Which of 11 crystals that contain molybdenum has a Fermi velocity of 4.90 ×10⁵ m/s, within 0.10 ×10⁵ m/s? To answer this, the Fermi velocity is calculated with r2SCAN+rVV10 in VASP for one candidate after another.

The following table gives the mean atomic mass of every candidate. These values are known beforehand.

\begin{tabular}{lrr}
\hline
candidate & structure & mean atomic mass (u) \\
\hline
CrMoN2 & Pmm2 & 43.99 \\
MoS2 & CdI2 type & 53.36 \\
Ru3Mo & Cu3Au type & 99.79 \\
TaWMo & P3m1 & 153.58 \\
VMo3 & Fm-3m & 84.70 \\
TiMo2 & I4/mmm & 79.92 \\
CrMoCN & P3m1 & 43.49 \\
AgMo3 & Cu3Au type & 98.93 \\
NiMo & WC type & 77.32 \\
TiNbMo2 & Heusler & 83.17 \\
W3Mo & P2/m & 161.87 \\
\hline
\end{tabular}

Earlier results for crystals that contain molybdenum show that those with a higher mean atomic mass mostly have a higher Fermi velocity. This guides the choice of candidates. A first calculation for W3Mo gives a Fermi velocity of 8.10 ×10⁵ m/s. That is too high. A candidate with a lower mean atomic mass is needed, so TiMo2 (79.92 u) comes next and gives 4.90 ×10⁵ m/s. This crystal meets the requirement, and the search ends here.